We look for a density of states near the Fermi level of 0.065 states/eV per atom, within 0.010 states/eV per atom, among 8 crystals of space group R3m, calculating one candidate at a time with LDA in CP2K. Before these calculations, the structures had been relaxed with a different method, PBE+D3(BJ). Here are the candidates with their known mean atomic mass:

```json
[
  {"candidate": "CdSnS3", "mean atomic mass (u)": 65.46},
  {"candidate": "In2B3PN4", "mean atomic mass (u)": 34.91},
  {"candidate": "Ga2B3PN4", "mean atomic mass (u)": 25.89},
  {"candidate": "MoAsI", "mean atomic mass (u)": 99.26},
  {"candidate": "MnInBiTe4", "mean atomic mass (u)": 127.02},
  {"candidate": "MnGa2S4", "mean atomic mass (u)": 46.09},
  {"candidate": "VGeBC", "mean atomic mass (u)": 36.60},
  {"candidate": "Al2B3PN4", "mean atomic mass (u)": 17.34}
]
```

Among crystals of space group R3m, a higher mean atomic mass mostly goes with a higher density of states near the Fermi level, according to earlier results. This helps us choose. The first candidate is MnGa2S4, with a density of states near the Fermi level of 0.251 states/eV per atom. The result is above the target, so we move to a lower mean atomic mass. The crystal Al2B3PN4, at 17.34 u, gives 0.063 states/eV per atom. Al2B3PN4 gives 0.063 states/eV per atom, close enough to 0.065 states/eV per atom, so the search ends here after two runs.